Search over strain along [001] under uniaxial stress for a target uniaxial stress in TaP (I4_1md)

Using SCAN+rVV10 in VASP 6.6.1, we searched for the strain along [001] under uniaxial stress that brings the uniaxial stress of TaP (I4_1md) to -4.66 GPa, with a tolerance of 0.50 GPa. Our runs are restricted to -2, -1, +1 and +2 %, which means any answer must come from among these points.

Our starting point was +2 %, where the calculation gave 4.32 GPa. Since more stretching needs more tensile stress, and the value found so far was too high, the search shifted to -1 %, where the result was -2.69 GPa. From a linear estimate based on the last two runs we expected the target at about -1.8 %, so we ran at -2 %, the closest setting available, and obtained -4.98 GPa. Since this is within the tolerance, the search was complete.